### Screening crystals that contain antimony for a target effective hole mass

Among 9 crystals that contain antimony, one with an effective hole mass of 0.22 mₑ within 0.05 mₑ is sought. PBE calculations in GPAW, one candidate at a time. The band gap of the candidates, from earlier calculations:

\begin{tabular}{lrr}
\hline
candidate & structure & band gap (eV) \\
\hline
Al5Sb4As & I-4 & 1.301 \\
SiSbAsO7 & P6\_3 & 2.152 \\
InTl2SbS4 & P-42c & 0.986 \\
Al5Sb2AsP2 & P1 & 1.254 \\
Al4InSb5 & Imm2 & 0.797 \\
K4Ag2BiSb & Amm2 & 0.984 \\
Cs3BiSbI9 & P3m1 & 1.786 \\
Al4SbAs3 & Amm2 & 0.747 \\
Al2Ga2SbAs3 & Cm & 0.365 \\
\hline
\end{tabular}

The search is guided by earlier results for crystals that contain antimony: where the band gap is larger, the effective hole mass is mostly larger as well. The first candidate, K4Ag2BiSb, gives 1.29 mₑ. Above the target, so a smaller band gap is tried next. Al2Ga2SbAs3, at 0.365 eV, gives 0.11 mₑ. Since the result falls short, the next pick has a larger band gap: Al4SbAs3 at 0.747 eV, yielding 0.21 mₑ. This crystal is the one looked for, and the search ends here.